**On the Young's modulus of crystals of space group R-3m that contain selenium and the choice of a crystal with a set value**

Which of 9 crystals of space group R-3m that contain selenium comes to a Young's modulus of 85.84 GPa, within 1.00 GPa, was determined through successive PET-MAD-S 1.6 calculations in UPET, one candidate per run.

Values of the mean nearest-neighbour distance from earlier calculations are available for all candidates and are given in the table.

| candidate | mean nearest-neighbour distance (Å) |
|---|---|
| Zn2TeSe | 2.732 |
| Hg2SeS | 2.809 |
| ZnGeSe2 | 2.707 |
| SrMgSe2 | 2.877 |
| Ge4SeS3 | 2.728 |
| LiSbSe2 | 2.832 |
| ZnPbSe2 | 2.795 |
| Cd2SeS | 2.765 |
| Sn2Pb3Se3S2 | 3.001 |

The choice was guided by earlier results for crystals of space group R-3m that contain selenium, in which a larger mean nearest-neighbour distance usually accompanied a lower Young's modulus. The search begins with LiSbSe2, which gives 60.50 GPa. The result lies below the target, and the search moves to a smaller mean nearest-neighbour distance. For ZnGeSe2 (2.707 Å) the calculation yields 86.19 GPa. Its result meets the target of 85.84 GPa within the tolerance, which identifies it as the crystal sought.